The pressure required for the c-axis Drude plasma energy of NbB2 (P6/mmm) to reach 8.641 eV, within a tolerance of 0.010 eV, is located by a series of PBE runs in Quantum ESPRESSO. Only the settings 0, 2.5, 5 and 10 GPa were accessible to the calculations.

At 5 GPa, a value of 8.732 eV is obtained. Being too high, this value is followed by a second run at 0 GPa, which is needed to determine the direction of change and gives 8.641 eV. With this value, the target of 8.641 eV is reached within the tolerance after two runs, and the search was stopped.